**Selecting from crystals of space group Fm-3m that contain iodine by minimum direct gap**

The search covers 8 crystals of space group Fm-3m that contain iodine and seeks a minimum direct gap of 2.16 eV, within 0.03 eV, using PBEsol in GPAW 26.7.0 for one candidate after another. Earlier calculations give the mean nearest-neighbour distance of each candidate, as the following table lists.

| candidate | mean nearest-neighbour distance (Å) |
|---|---|
| Cs2LuAgI6 | 3.189 |
| K2LuCuI6 | 3.066 |
| K2LiBiI6 | 3.159 |
| Cs2NaScI6 | 3.142 |
| Rb2PtI6 | 2.960 |
| RbK2BiI6 | 3.365 |
| RbLi2BiI6 | 3.354 |
| RbNa2BiI6 | 3.358 |

The search relies on a trend from earlier results for crystals of space group Fm-3m that contain iodine: where the mean nearest-neighbour distance is larger, the minimum direct gap is mostly larger as well.

RbLi2BiI6 comes first and gives 2.39 eV.

Since the value lies above the target, the search picks Cs2LuAgI6, whose mean nearest-neighbour distance of 3.189 Å is smaller. It gives 2.15 eV.

This matches the target of 2.16 eV, and the search ends after two runs.